**Finding the strain along [001] under uniaxial stress that sets the minimum direct gap of Si7SnC8 (Cm)**

The task is to find the strain along [001] under uniaxial stress at which Si7SnC8 (Cm) has a minimum direct gap of 1.62 eV, within 0.01 eV. Each trial is a PBE calculation in ABINIT 10.8.3. The calculations can be carried out only at the following settings: -4.5, -3, -1.5 and 0 %.

Starting at 0 %, the result is 1.69 eV. The opening run, at an extreme setting, gave too high a value. That leaves settings on a single side. Next is -1.5 %, with a result of 1.63 eV. This is within the tolerance, so the search stops here.